### Targeting a specified distance to the site's neighbours in HfSiC2 (P3m1) through control of share of C replaced by P

This search seeks the share of C replaced by P for which HfSiC2 (P3m1) has a distance to the site's neighbours of 2.240 Å, with a tolerance of 0.070 Å. Each run is an r2SCAN calculation performed in VASP 6.6.1. Within this study, a crystal can be evaluated at 0, 5.56, 8.33 and 16.67 % only.

The search begins at 5.56 %, where the result is 2.416 Å. As the result exceeds the target and its dependence on the setting is not yet known, a second point is taken at 16.67 %, which gives 2.477 Å. As the value moved away from the target, the setting is changed in the opposite direction, to 0 %. This yields 2.067 Å. Although 2.240 Å lies between the results for 0 % and 5.56 %, which are adjacent among the available settings, neither result falls within the tolerance. Of the two, 0 % comes closest, with 2.067 Å. Interpolating linearly gives an estimate of about 2.8 %.